Among 8 crystals of 5 elements, one with a band gap of 0.807 eV, within 0.030 eV, was sought by calculating candidates in sequence with VASP and SCAN. The structures used here had previously been relaxed with PBEsol. The search draws on the known mean atomic mass of each candidate, given in this table.

```
candidate            mean atomic mass (u)
BaSrHfTiO6 (I-4)                     54.7
HfTiWMoO8 (Pm)                       52.8
SrCaTaFeO6 (F-43m)                   46.0
CdGeSn4Se3S3 (P2/m)                  82.7
Y2Sc4AlGaN8 (Fmmm)                   35.4
CrWMoTeO12 (P4)                      40.7
RbTiCuPN (Pmm2)                      48.4
Ta4WMoC2N4 (Cm)                      90.3
```

For crystals of 5 elements, earlier results indicate that the band gap is mostly smaller where the mean atomic mass is higher. I chose the candidates accordingly. A first calculation for HfTiWMoO8 gave 0.000 eV. With the result too low, a lower mean atomic mass was called for, and Y2Sc4AlGaN8 (35.4 u) came next, giving 0.829 eV. This crystal is the one that was sought, and the search ended after two runs.